## Which of the crystals that contain mercury reaches a wanted mean nearest-neighbour distance

Which of 11 crystals that contain mercury has a mean nearest-neighbour distance of 2.85 Å, within 0.02 Å? I calculate the mean nearest-neighbour distance with rev-vdW-DF2 in Quantum ESPRESSO, one candidate at a time.

The table gives the known mean atomic mass of each candidate.

| candidate | structure | mean atomic mass (u) |
|---|---|---|
| HgCl2 | P4_2/nmc | 90 |
| In2Hg3S6 | P3m1 | 93 |
| HgI | rock salt | 164 |
| HgI2 | P4_2/nmc | 151 |
| HgPI2N | Amm2 | 100 |
| HgPbS2 | Amm2 | 118 |
| HgGeSe | P3m1 | 117 |
| HgI2 | Cmc2_1 | 151 |
| HgPbS2 | P3m1 | 118 |
| HgBr2 | P4_2/nmc | 120 |
| HgSbI2N | Amm2 | 118 |

In earlier results for crystals that contain mercury, the mean nearest-neighbour distance mostly rises with the mean atomic mass, so a higher mean atomic mass points to a larger mean nearest-neighbour distance. I picked candidates on that basis.

HgPbS2 (Amm2) comes first, and its mean nearest-neighbour distance is 2.71 Å. Since the value is below the target, I choose HgBr2, whose mean atomic mass is higher at 120 u. Its result is 2.67 Å. Contrary to the rule of thumb, HgBr2 took the value further from the target. The mean atomic mass clearly does not decide everything, and I go on. To bring the value up, I pick HgI2 (P4_2/nmc), with a higher mean atomic mass (151 u), and get 2.85 Å. It matches the target of 2.85 Å, so the search ends with this crystal.